Searching crystals with the zinc-blende structure for a target effective hole mass

Calculations with PBE in FLEUR are run on one candidate at a time to find which of 9 crystals with the zinc-blende structure has an effective hole mass of 0.38 mₑ, within 0.01 mₑ. The crystal structures used here had already been relaxed with PBEsol before these calculations were run.

Earlier calculations give the band gap of each candidate, and these values are listed in the following table.

| candidate | band gap (eV) |
|---|---|
| CdSe | 0.600 |
| SiC | 1.359 |
| ZnS | 2.243 |
| BP | 1.231 |
| GaP | 1.583 |
| ZnTe | 1.340 |
| AlP | 1.594 |
| GaN | 1.780 |
| BAs | 1.188 |

For crystals with the zinc-blende structure, earlier results show that the band gap and the effective hole mass mostly rise together, with a larger band gap usually meaning a larger effective hole mass. This pattern guided which candidates were tried. Calculating GaP first yields an effective hole mass of 0.21 mₑ. The result is too low. A crystal with a larger band gap is chosen next, namely ZnS, with 2.243 eV, and the calculation gives 0.37 mₑ. This crystal is the one that was looked for, and the search stopped here.